Calculations with LDA in SIESTA 5.4.2 are used to find the strain along [001] under uniaxial stress at which the volume per atom of TaW3Se6S2 (Pm) comes to 19.03 Å³, within 0.03 Å³. The runs are limited to -1.5, -0.75, 0, +0.75 and +1.5 %, and no other settings can be calculated.

A first run was made at +0.75 %, giving 19.30 Å³. The result so far is too high. Given that stretching a crystal usually gives it more volume, the appropriate next setting is -0.75 %, and the value obtained with it is 19.04 Å³. As the target is reached within the tolerance, the search is stopped. Two runs were made in all.